My question here is simple: what biaxial strain in the (0001) plane brings the band gap of BeO (wurtzite) to 7.7 eV, give or take 0.1 eV? To find out, I ran r2SCAN calculations in Quantum ESPRESSO 7.5. Before these calculations, I had relaxed the crystal structures with PBE. Only the following settings could be computed: 0, +1.2, +2.4 and +3.6 %.

I started at 0 % and got 8.2 eV.
At the edge of the available range, the first setting gives a value above the target. The search is thus restricted to one side. Setting +2.4 % is tried next and yields 7.7 eV.
That result lies within the tolerance, so two runs were all it took.